Crystals that contain germanium: search for a prescribed band gap

Among 12 crystals that contain germanium, which one has a band gap of 0.44 eV, to within 0.10 eV? Candidates are calculated one after the other with LAK in VASP. Prior to these calculations, all structures were relaxed with PBEsol.

Each candidate is listed below together with its mean atomic mass, which is already known.

\begin{tabular}{lr}
\hline
candidate & mean atomic mass (u) \\
\hline
Si2GeSnO8 (Pm) & 31.29 \\
HfSi2GeO8 (Pm) & 36.27 \\
Cd2GeSnO6 (R3) & 51.22 \\
Ti2NiPtGe2 (P-4m2) & 82.46 \\
Mg2GeSnN4 (Pc) & 37.00 \\
HfGeTe (P4/nmm) & 126.24 \\
SiGeSn2O6 (R3) & 43.41 \\
Ru6GeAs (R-3m) & 94.25 \\
Ni5Ru2Si2Ge2 (P3m1) & 63.37 \\
AlPd2Ge (C222) & 78.11 \\
ZrGe2SnO6 (Amm2) & 45.12 \\
Si5Ge (I-4m2) & 35.51 \\
\hline
\end{tabular}

In earlier results for crystals that contain germanium, those with a higher mean atomic mass have mostly shown a smaller band gap. The search makes use of this relation when selecting candidates.

For HfSi2GeO8, the first crystal considered, the calculation gives 2.81 eV. The target has been exceeded, which calls for a higher mean atomic mass. The next candidate is Ru6GeAs, with 94.25 u, and the result is 0.00 eV. A straight line through the last two results places the target at a mean atomic mass of about 85.17 u. Of the remaining candidates, Ti2NiPtGe2 comes closest, at 82.46 u, and gives 0.49 eV. This crystal meets the criterion, and no further candidates need to be examined.